## Which of the crystals that contain germanium reaches the wanted effective hole mass?

We search 10 crystals that contain germanium for one with an effective hole mass of 0.54 mₑ, within 0.08 mₑ, and calculate each candidate in turn with PBE in GPAW 26.7.0. The crystal structures used here are relaxed beforehand with r2SCAN.

We start from the minimum direct gap of each candidate, which earlier calculations provide. These values appear in the table below.

| candidate | structure | minimum direct gap (eV) |
|---|---|---|
| ZrSi2GeO8 | C2/m | 3.031 |
| Hf2SiGeO8 | Cmm2 | 2.856 |
| GeTe | R3m | 0.772 |
| Si3Ge | P3m1 | 0.766 |
| ZnGeO3 | R3c | 1.765 |
| MgGeN2 | R-3m | 2.948 |
| SiGeSnN4 | P2_1/m | 1.849 |
| ZrTiGe2O6 | I4mm | 2.655 |
| MgGeO2 | R-3m | 1.478 |
| SiGe | wurtzite | 0.546 |

Earlier results for crystals that contain germanium suggest a rule of thumb. If the minimum direct gap is larger, the effective hole mass is mostly larger as well, and this steers the search.

We begin with ZnGeO3 and obtain an effective hole mass of 2.44 mₑ. Too high, so we pick SiGe, with a smaller minimum direct gap of 0.546 eV, and get 0.17 mₑ. A straight line through the last two results puts the target at a minimum direct gap of about 0.745 eV. Of the crystals left, Si3Ge comes nearest, with 0.766 eV. It gives 0.21 mₑ. Since the value is too low, we try MgGeO2, which has a larger minimum direct gap (1.478 eV). It gives 0.50 mₑ. So this crystal is the one we look for, found after four runs.